## Which thickness of a film with (11-20) faces brings Ta2AsP (P-6m2) to the target work function?

Using PBE in GPAW, we look for the thickness of a film with (11-20) faces at which Ta2AsP (P-6m2) has a work function of 4.27 eV, give or take 0.01 eV. Calculations are only available at the following settings: 5, 6.7, 8.4 and 10.1 Å.

We start at 5 Å, which gives 4.45 eV. A first run at the outermost setting gave a value that was too high. The only way to go from there is toward the other end, so we tried 8.4 Å next and got 4.30 eV. We are getting closer but have not reached the target yet, so we continue to 10.1 Å, which gives 4.26 eV. That is within the tolerance, so the search stops here.